This entry searches 13 point defects in crystals that contain germanium for a defect formation energy of 0.749 eV within 0.100 eV, calculating one candidate at a time by r2SCAN in GPAW 26.7.0.

From earlier calculations, the candidates have the outward shifts of the neighbours shown here.

| candidate | crystal structure | defect | mean outward shift of neighbours (Å) |
|---|---|---|---|
| SiGe2 | C2/m | Si vacancy (next to 4 Ge), cell of 23 atoms | -0.122 |
| Li2Ga2SiGe | P-4m2 | Ga-on-Si antisite, cell of 24 atoms | -0.002 |
| MgGeCS | Pmm2 | S-on-Ge antisite, cell of 32 atoms | -0.159 |
| Si5Ge3 | Amm2 | Ge vacancy (site 2 of 2), cell of 31 atoms | -0.624 |
| GeAsSe | – | Ge vacancy (site 1 of 2), sheet, cell of 23 atoms | -0.553 |
| Li2AuGe | F-43m | Au vacancy, cell of 31 atoms | -0.107 |
| Si7Ge | P-43m | Ge vacancy, cell of 31 atoms | -0.114 |
| Si5Ge6Sn | Pm | Si-on-Ge antisite (site 6 of 6), cell of 24 atoms | -0.029 |
| GeTe | R3m | Te-on-Ge antisite, cell of 32 atoms | 0.129 |
| SiGe | zinc blende | Si vacancy, cell of 53 atoms | -0.129 |
| LiPd2Ge | Heusler | Pd-on-Ge antisite, cell of 32 atoms | 0.124 |
| Li2CdGe | Heusler | Ge vacancy, cell of 31 atoms | -0.002 |
| Si5GeSn2 | P-42m | Sn-on-Ge antisite, cell of 32 atoms | 0.138 |

For point defects in crystals that contain germanium, earlier results show that a lower defect formation energy mostly comes with a larger outward shift of the neighbours. This guides my choice among the candidates. Beginning with the Si vacancy in SiGe, I get 2.597 eV. The value exceeds the target. Next comes the Sn-on-Ge antisite in Si5GeSn2, with a larger outward shift of the neighbours of 0.138 Å, and it gives 0.166 eV. A straight line through the last two results puts the target at an outward shift of the neighbours of about 0.074 Å. Of the candidates left, the Pd-on-Ge antisite in LiPd2Ge comes nearest with 0.124 Å, and it gives 0.880 eV. That is too high, so I turn to a crystal with a larger outward shift of the neighbours: the Te-on-Ge antisite in GeTe, whose outward shift of the neighbours is 0.129 Å. It gives 0.691 eV. So this is the crystal the search was meant to find.